Goal: which of 16 crystals of space group R3m that contain arsenic has an elastic constant C44 of 28.56 GPa, within 0.90 GPa? Elastic constant C44 calculated one candidate at a time, with PET-OMat-S in UPET 0.3.1.

Earlier calculations give the mean nearest-neighbour distance of each candidate. They are listed below.

```
candidate     mean nearest-neighbour distance (Å)
Ga7As3P4                                    2.405
Al2AsP                                      2.410
B5SbAs3P                                    2.066
Al5SbAs3P                                   2.472
In5SbAs3P                                   2.670
Al3In4As4P3                                 2.491
AlIn6Sb5As2                                 2.743
AlGa6Sb3As4                                 2.543
K4MgAsP                                     2.966
Ga5SbAs3P                                   2.479
Al4Ga3Sb5As2                                2.611
Al4As3P                                     2.443
In5AsP4                                     2.588
Al7Sb2As2P3                                 2.461
Mn2NiAuAs2                                  2.476
Al4AsP2N                                    2.221
```

We pick using a trend seen before in crystals of space group R3m that contain arsenic. Those with a larger mean nearest-neighbour distance mostly have a lower elastic constant C44. The trend is not assumed beyond crystals of space group R3m that contain arsenic.

Started with B5SbAs3P. Got 101.45 GPa.

Too high. Next comes AlIn6Sb5As2, whose mean nearest-neighbour distance is larger at 2.743 Å. Its result is 16.90 GPa.

Linear estimate for mean nearest-neighbour distance: 2.650 Å. In5SbAs3P is closest among those left, with 2.670 Å. Value 20.94 GPa.

Linear estimate: mean nearest-neighbour distance near 2.532 Å. Nearest remaining candidate is AlGa6Sb3As4, at 2.543 Å. Got 29.08 GPa.

This crystal is the one we wanted. Search done after four runs.